For GaPt2Sb (Pmn2_1), the biaxial strain in the (001) plane is varied until the mean nearest-neighbour distance is within 0.002 Å of 2.626 Å. The runs use WC in SIESTA. Only the following settings can be computed: -1.2, 0, +1.2 and +2.4 %.

The search begins at 0 %, which gives 2.603 Å. The value so far is too low. Since stretching a crystal usually moves its atoms apart, the next setting is +1.2 %, which gives 2.614 Å. The linear estimate from the last two runs is about +2.5 %. The closest setting that can be run is +2.4 %, and it gives 2.627 Å. This is within the tolerance, and the search ends here.